We seek the pressure at which AlB2N3 (Cm) has a minimum direct gap of 5.191 eV, within 0.005 eV. The answer comes from GLLB-SC calculations in GPAW 26.7.0. Before these calculations, the structures were relaxed with a different method, r2SCAN+rVV10. The available settings are 0, 1.5, 3 and 4.5 GPa. No others can be used.

At 0 GPa, the first run yields 5.117 eV. The search started from an extreme setting. That run gave a value that was too low. All remaining settings therefore lie on one side. The next choice was 3 GPa, which gave 5.192 eV. This meets the target of 5.191 eV within the tolerance. The search ends after two runs. The runs suggest, by interpolation, that 5.191 eV is reached exactly at about 2.96 GPa.